## Matching an ionisation energy specification within films with (010) faces that contain tellurium

This memo reports a search among 11 films with (010) faces that contain tellurium for one with an ionisation energy of 4.57 eV, to within 0.04 eV. Candidates are calculated one after another with PBE using the unnamed plane-wave code.

From earlier calculations, the mean nearest-neighbour distance of each candidate is:

```
candidate             crystal structure                     film  mean nearest-neighbour distance (Å)
In2Te2S(010)                         Cm                    4.3 Å                                 2.55
K2SiPbTe4(010)                     C2/m                    8.4 Å                                 2.88
Bi2Sb2Te5Se(010)                     Cm                    4.3 Å                                 2.77
MgCd4Te4S(010)                       Cm                    9.1 Å                                 2.69
Sb2As2Te3S3(010)                   C2/m                    8.0 Å                                 2.48
ZnCdHgTe3(010)                        –   9 Å, Te at the surface                                 2.73
K6Au6Ge3Te4Se8(010)                   –  10 Å, Te at the surface                                 2.66
GeSnSb2Te5(010)                      Cm                    6.2 Å                                 2.81
Cd5Te4Se(010)                       R3m                    9.3 Å                                 2.76
Zn4Te2SeS(010)                       Cm                    4.2 Å                                 2.39
Zn2Cd2Hg2Te3Se3(010)                  –   9 Å, Se at the surface                                 2.63
```

As earlier results for films with (010) faces that contain tellurium show, a larger mean nearest-neighbour distance usually means a lower ionisation energy. Candidates are chosen with this in mind.

1. The first candidate is In2Te2S(010), and its ionisation energy comes out as 5.39 eV.
2. With the result too high, the search moves to K2SiPbTe4(010), whose mean nearest-neighbour distance is 2.88 Å, a larger value. It yields 4.48 eV.
3. A straight line through the last two results puts the target at a mean nearest-neighbour distance of about 2.85 Å. Of the remaining candidates, GeSnSb2Te5(010) comes nearest (2.81 Å), and it gives 4.54 eV.

Since this crystal fits, the search stops after three runs.